### Choice of pressure for a target mean nearest-neighbour distance of InCuC2O6 (R-3)

Runs with PBEsol in VASP 6.6.1 determine at which pressure the mean nearest-neighbour distance of InCuC2O6 (R-3) comes to 1.4711 Å, within 0.0006 Å. The available settings are limited to 0, 1.5, 3 and 4.5 GPa.

The run at 0 GPa comes first and gives 1.4765 Å. Because pressure usually brings the atoms closer together, a value that is too high points to the next setting, 3 GPa. It gives 1.4700 Å. The target lies between the results at 0 GPa and 3 GPa, so 1.5 GPa is tried next. It gives 1.4730 Å. The target of 1.4711 Å lies between the results for 1.5 GPa and 3 GPa, which are neighbouring settings, yet neither result is within tolerance. The search ends without a match. The nearest result, 1.4700 Å, comes from 3 GPa. Linear interpolation places the target at about 2.4 GPa.